Which strain along [11-20] under uniaxial stress gives GaSe (R3m) a volume per atom of 24.91 Å³, to within 0.02 Å³? Runs with HSE06+D3 in VASP 6.6.1 settle the question. For this task, you pick your runs from -0.8, 0, +0.8 and +1.6 % and from nothing else.

The first run, at 0 %, gives 24.99 Å³.

The current value is too high. From physics we know that stretching a crystal usually gives it more volume, so −0.8 % is the sensible next choice. It yields 24.91 Å³. The value is within the tolerance, and the search ends after two runs.